The question is which of 13 crystals that contain gallium has a minimum direct gap of 3.379 eV, within 0.100 eV. The minimum direct gap is calculated one candidate at a time with LDA in SIESTA. Before these calculations, all structures had been relaxed with r2SCAN. The table below lists the mean atomic mass of each candidate, which is already known.

| candidate | structure | mean atomic mass (u) |
|---|---|---|
| Ga7BP8 | Pm | 47 |
| SrGa2Se4 | Cccm | 78 |
| GaIn2AsP2 | Cc | 73 |
| Al5Ga3Sb4As4 | Cm | 71 |
| Al3Ga2As5 | R3m | 60 |
| Al5Ga3As4P4 | Cm | 48 |
| Ga3InP4 | P-4m2 | 56 |
| Al2Ga3N5 | R3m | 33 |
| AlGaAg2O4 | P-3m1 | 47 |
| Al2Ga2SiO8 | Cm | 27 |
| Ga2O3 | C2/m | 37 |
| ZnAlGaS4 | I-4 | 41 |
| Al7GaAs8 | P-4m2 | 54 |

Earlier results for crystals that contain gallium show that those with a higher mean atomic mass mostly have a smaller minimum direct gap. This trend guides the choice of candidates.

1. Candidate one is Ga2O3. Its calculated minimum direct gap is 2.138 eV.
2. This is too low. A crystal with a lower mean atomic mass is next: Al2Ga2SiO8, with 27 u. It gives 3.357 eV.

This crystal meets the requirement. The search ends after two runs.